Which of 9 crystals of space group I-4m2 has a formation energy of -0.45 eV/atom, within 0.05 eV/atom? The formation energy is calculated with PBEsol in VASP, one candidate at a time.

The table lists the mean nearest-neighbour distance of each candidate from earlier calculations.

| candidate | mean nearest-neighbour distance (Å) |
|---|---|
| MgCd4Te5 | 2.80 |
| Al2GaAs2P | 2.42 |
| Al3GaIn4Sb8 | 2.71 |
| LaAlSe3 | 2.63 |
| Ge2SnPb2C | 2.51 |
| AlSb | 2.82 |
| CaMnFeBi2 | 2.80 |
| TiTaO4 | 1.99 |
| MnTeO | 2.16 |

The choice among crystals of space group I-4m2 is guided by earlier results. Within crystals of space group I-4m2, a larger mean nearest-neighbour distance mostly comes with a higher formation energy. For AlSb, the first candidate, the formation energy comes out as 0.05 eV/atom. Too high, so the search moves to a smaller mean nearest-neighbour distance. Al3GaIn4Sb8, with 2.71 Å, gives -0.08 eV/atom. By a straight line through the two latest results, the target lies near a mean nearest-neighbour distance of 2.40 Å. The nearest remaining candidate is Al2GaAs2P, with 2.42 Å, which gives -0.43 eV/atom. This crystal satisfies the target, and no further candidates are needed.